The question was which of 10 crystals of space group Cmcm had a maximum zone-centre phonon frequency without LO shift of 112.6 cm⁻¹, within 20.0 cm⁻¹. The maximum zone-centre phonon frequency without LO shift was calculated with PBE in VASP, one candidate at a time.

The mean atomic mass of each candidate was already known and is listed in the following table.

| candidate | mean atomic mass (u) |
|---|---|
| Cs2PdAs2 | 104.42 |
| Li2AgSb | 60.88 |
| WSiGe | 94.85 |
| Li2AgAs | 49.17 |
| CaBi2O4 | 74.58 |
| CdSeO4 | 42.56 |
| Li2AgBi | 82.68 |
| Li2AgP | 38.18 |
| LiTaO3 | 47.18 |
| TlCl | 119.91 |

Previous results had indicated that, among crystals of space group Cmcm, a higher mean atomic mass usually meant a lower maximum zone-centre phonon frequency without LO shift, and candidates were chosen with this in view.

1. The first crystal calculated was Li2AgP. Its maximum zone-centre phonon frequency without LO shift came out at 401.3 cm⁻¹.
2. Since the result was too high, the search moved to CaBi2O4, a crystal with a higher mean atomic mass of 74.58 u. Its value was 487.4 cm⁻¹.
3. With CaBi2O4, the search moved away from the target, contrary to the rule of thumb. The mean atomic mass clearly did not account for everything, and the search continued. Since the result was too high, the search moved to TlCl, a crystal with a higher mean atomic mass of 119.91 u. Its value was 100.1 cm⁻¹.

The crystal examined last was accordingly the one being looked for.